Solution: choosing among crystals of space group R3 by longitudinal speed of sound

We look among 15 crystals of space group R3 for one with a longitudinal speed of sound of 5.95 km/s, within 0.10 km/s. Each candidate is calculated separately with PET-MAD-S 1.6 in UPET.

The volume per atom of every candidate is already known from previous calculations. The values are collected here:

```
candidate      volume per atom (Å³)
Pd4Bi4Te3Se                    24.9
Sr2Al3Ge3PbH3                  19.7
SrAl3Ge3Pb2H3                  19.9
HfCd2GeO6                      12.2
K6NbAsSe8                      32.1
Al2GaInSe6                     22.0
Li3SI                          21.2
Na2VBiO6                       12.7
K6NbVSe8                       31.9
SiGe                           19.4
K6TaNbSe8                      32.6
Pd4Sb4Te3Se                    23.6
InB2P3                         16.0
Ge7Te6Se                       27.4
Hf3Si3N8                       11.6
```

What we know from crystals of space group R3 is that a larger volume per atom tends to come with a lower longitudinal speed of sound. The choice of candidates follows from this.

We start with Al2GaInSe6 and obtain 4.62 km/s.

With the value too low, the next choice is Na2VBiO6, which has a smaller volume per atom of 12.7 Å³ and gives 4.91 km/s.

As the value falls short of the target, the next candidate is chosen with a smaller volume per atom. This is Hf3Si3N8 (11.6 Å³), which yields 5.90 km/s.

This crystal matches the target of 5.95 km/s, and the search ends after three runs.